### Matching a required maximum atomic spin moment within crystals of three elements

For 10 crystals of three elements, the maximum atomic spin moment is computed one by one with PBE+U using VASP, until a value of 1.7 μB within 0.2 μB is found.

The volume per atom of each candidate is known from earlier calculations and is listed in the following table.

| candidate | volume per atom (Å³) |
|---|---|
| Gd2Cu6P5 (I4/mmm) | 15.59 |
| Mn6InO8 (R-3m) | 15.25 |
| Li3GdBr6 (C2/c) | 27.78 |
| Gd2Au2Sn (P4/mbm) | 24.60 |
| Ca4Ni3F14 (P-62m) | 12.42 |
| EuPt4C (Pnma) | 16.86 |
| NiCu2F6 (P4_2/mnm) | 11.69 |
| Cr4In2O9 (Pbam) | 12.41 |
| Li2V4O9 (C2/c) | 10.23 |
| Eu2Ga3Ni (P6_3/mmc) | 20.73 |

For crystals of three elements, a larger maximum atomic spin moment has mostly been found together with a larger volume per atom in earlier results, and candidates are chosen on this basis. A first calculation is made for EuPt4C, giving 6.7 μB. As the value lies above the target, NiCu2F6 is selected, having a smaller volume per atom of 11.69 Å³. It gives 1.8 μB. The crystal looked for is thus identified, its result matching the target of 1.7 μB.